Question: which of these 10 crystals that contain iodine reaches an elastic constant C12 of 11 GPa, within 1 GPa? We answer it with MACE-MPA-0 in MACE 0.3.16, one candidate per run. For each candidate, the formation energy is known from earlier work. Here are the values.

```
candidate	structure	formation energy (eV/atom)
CaZrPI	R3m	-1.103
Cd2AsI	R-3m	-0.263
KAgIBr	R3m	-1.041
Tl3I2Br	P-6m2	-0.856
Cd2SbI	R-3m	-0.218
Y3C2I	P-3m1	-0.712
CsBaI2Cl	P4/mmm	-2.003
Cd2PI	R-3m	-0.222
CsIBr2	R-3m	-1.177
Cs2AuPI6	P4/mmm	-0.784
```

Which candidate comes next? For crystals that contain iodine, earlier results help. A higher formation energy there mostly means a higher elastic constant C12. Candidate 1 is Cd2SbI. We get an elastic constant C12 of 30 GPa. Too high. We move to a lower formation energy and choose Tl3I2Br, whose formation energy is -0.856 eV/atom. The result is 11 GPa. So this crystal is the one we wanted. We stop.